The target is a band gap of 1.67 eV for CdH2O2 (P-3m1), within 0.01 eV, and the setting to find is the biaxial strain in the (0001) plane. The runs used PBE+D3(BJ) in GPAW. Settings other than -1, -0.5, 0, +0.5 and +1 % cannot be run.

I started at -1 %, which gives 1.73 eV. With the first run at the limit of the range giving a value that was too high, every remaining setting lies on one side of it. Next in line was -0.5 %, which gave 1.71 eV. Drawing a straight line through the last two results puts the target near +0.50 %. I ran the nearest setting, +0.5 %, and got 1.66 eV. That is close enough to 1.67 eV, so no further runs are needed.